For LiMo6Se8 (R-3), the biaxial strain in the (0001) plane giving a density of states near the Fermi level of 0.764 states/eV per atom within 0.004 states/eV per atom is sought through GFN1-xTB calculations in tblite. We considered exclusively the values -4.5, -3, -1.5 and 0 %.

At -1.5 %, the initial calculation yields 0.730 states/eV per atom.

Below target after one run, the search continues at -4.5 %, with a result of 0.673 states/eV per atom.

From a straight line through the two latest results, the target lies near +0.3 %. We use 0 %, the closest setting, and obtain 0.762 states/eV per atom.

Agreement with the target of 0.764 states/eV per atom is within the tolerance, which concludes the search after three runs.